### Crystals of space group R3m: selection by formation energy

Which of 13 crystals of space group R3m has a formation energy of −0.3194 eV/atom, within 0.0600 eV/atom? The formation energy is calculated with PBE+D3(BJ) in VASP 6.6.1, one candidate at a time.

The table below lists the volume per atom for each candidate, taken from earlier calculations.

```
candidate    volume per atom (Å³)
GaTe                         29.8
Y2TeSeO                      22.4
NbS2                         18.5
GeSbAsSe4                    22.7
BiSb3Te3Se3                  29.2
In4TeSeS2                    29.0
LiBS2                        14.6
LuAuH2F2                     14.6
SnPbBiP                      37.3
Zn2PI                        25.2
Hg2PI                        31.8
NaAsNF                       12.9
ReMoS4                       17.1
```

The choice is guided by earlier results for crystals of space group R3m: in these, a larger volume per atom mostly accompanies a higher formation energy.

For the first candidate, Hg2PI, the formation energy is found to be −0.0907 eV/atom.

The result exceeds the target, so the search turns to a smaller volume per atom. With In4TeSeS2, whose volume per atom is 29.0 Å³, the value is −0.4515 eV/atom.

Drawing a straight line through the two latest results gives a volume per atom of about 30.0 Å³. GaTe, with 29.8 Å³, is closest among those left and yields −0.3051 eV/atom.

This crystal fulfils the requirement. No further candidates are examined.